Finding a crystal with a target longitudinal speed of sound among crystals of space group Immm

The task is to pick out, from 8 crystals of space group Immm, one that has a longitudinal speed of sound of 3.731 km/s within 0.100 km/s. We calculate the longitudinal speed of sound for a single candidate at a time with SevenNet-l3i5+D3(BJ), run in SevenNet. Earlier calculations have already provided the volume per atom for every candidate, as shown in the table below.

| candidate | volume per atom (Å³) |
|---|---|
| CaMg4O5 | 10.264 |
| MgZn3F8 | 11.761 |
| Hf2GeSnO8 | 11.777 |
| Mg4CdO5 | 10.241 |
| Mg4HgO5 | 10.642 |
| Mg4ZnO5 | 9.445 |
| Mg3ZnF8 | 11.288 |
| Li9Bi2Sb | 17.370 |

To choose among the candidates, we rely on earlier results for crystals of space group Immm. In those, a larger volume per atom has mostly been accompanied by a lower longitudinal speed of sound. Our first choice is Mg4CdO5. Its longitudinal speed of sound turns out to be 7.638 km/s. This is too high, so we next try a crystal with a larger volume per atom: Hf2GeSnO8, whose volume per atom is 11.777 Å³. It gives 6.479 km/s. To bring the value down toward the target, we pick a crystal with a larger volume per atom, namely Li9Bi2Sb with 17.370 Å³. It yields 3.763 km/s. This crystal therefore meets the target of 3.731 km/s within the tolerance, and the search stops after three runs.